This page records a search for the thickness of a film with (110) faces at which the electron affinity of Ba3ZnN2O (P4/mmm) comes to 1.15 eV, with a tolerance of 0.02 eV. All runs use HISS in the unnamed plane-wave code. The geometries used here come from an earlier relaxation with HSE06. Any answer must be taken from the settings that can actually be run, which are 5.7, 8.6, 11.5 and 14.4 Å.

At 8.6 Å, the first value obtained is 1.30 eV. This is above the target. With only one point, the direction is not yet clear, so we try 14.4 Å next, which gives 1.46 eV. The direction was wrong. A run on the other side, at 5.7 Å, gives 1.16 eV. That is within the tolerance, and the search is complete.